The search covers 16 sulfur-doped crystals. Goal: a change in volume per atom of 2.2 %, within 0.2 %. Each candidate is run separately with r2SCAN+rVV10 in the unnamed code.

Candidates and their distance to the site's neighbours, from earlier calculations:

| candidate | crystal structure | defect | mean distance to neighbours (Å) |
|---|---|---|---|
| Sr3Ti2O7 | I4/mmm | S-doped, cell of 48 atoms | 2.3215 |
| MnCN2 | R-3m | S-doped, cell of 32 atoms | 1.5829 |
| Te6Br2O11 | Cmcm | S-doped, cell of 38 atoms | 3.5065 |
| Cd2Si2As3P | C2 | S-doped, cell of 32 atoms | 2.4998 |
| InSe | R3m | S-doped, cell of 28 atoms | 2.5369 |
| HfTi2N3 | P2/m | S-doped, cell of 24 atoms | 2.3714 |
| Zn3Al2Se6 | R3 | S-doped, cell of 44 atoms | 2.3628 |
| CdGeP2 | I-42d | S-doped, cell of 32 atoms | 2.5293 |
| NbW3Se8 | P-6m2 | S-doped, cell of 36 atoms | 2.4157 |
| Ta4NbC4 | I4/m | S-doped, cell of 36 atoms | 2.4139 |
| YVO4 | I4_1/a | S-doped, cell of 24 atoms | 2.1404 |
| BaGeB2O6 | R-3 | S-doped, cell of 40 atoms | 1.8202 |
| ScVO4 | I4_1/amd | S-doped, cell of 36 atoms | 2.0403 |
| Ti2O | CdI2 type | S-doped, cell of 27 atoms | 2.2669 |
| GeBi4Te7 | P-3m1 | S-doped, cell of 36 atoms | 2.7609 |
| C | R-3m | S-doped, cell of 52 atoms | 1.7200 |

The choice rests on earlier results for sulfur-doped crystals. There, the change in volume per atom is mostly smaller where the distance to the site's neighbours is larger. A first run on S-doped C returns a change in volume per atom of 4.2 %. To bring the value down, the next candidate has a larger distance to the site's neighbours: S-doped YVO4 (2.1404 Å). It returns 4.6 %. The result for S-doped YVO4 moved away from the target, against the rule of thumb. Distance to the site's neighbours is not all that counts. To bring the value down, the next candidate has a larger distance to the site's neighbours: S-doped GeBi4Te7 (2.7609 Å). It returns −1.0 %. Linear estimate from the last two results: a distance to the site's neighbours near 2.4063 Å. Of the remaining candidates, S-doped Ta4NbC4, at 2.4139 Å, comes nearest. Result: 2.2 %. That matches 2.2 % within the tolerance, so this is the crystal.